Determination of the biaxial strain in the (0001) plane that gave Ta3AlC2 (P6_3/mmc) the wanted mean nearest-neighbour distance

At which biaxial strain in the (0001) plane does the mean nearest-neighbour distance of Ta3AlC2 (P6_3/mmc) come to 2.3220 Å, within 0.0010 Å? r2SCAN calculations in VASP 6.6.1 were used to find out. Runs were restricted to 0, +1.2, +2.4 and +3.6 %.

The search started at 0 %, which gave 2.3035 Å. The last result was too low. The next setting, +2.4 %, was chosen on the side indicated by the fact that stretching a crystal usually moves its atoms apart. It gave 2.3187 Å.

The step had not gone far enough. Going on to +3.6 % gave 2.3226 Å. The result met the target of 2.3220 Å within the tolerance, so no further runs were made.

The runs described above are listed below in the order in which they were carried out.

| strain (%) | mean nearest-neighbour distance (Å) |
|---|---|
| 0 | 2.3035 |
| 2.4 | 2.3187 |
| 3.6 | 2.3226 |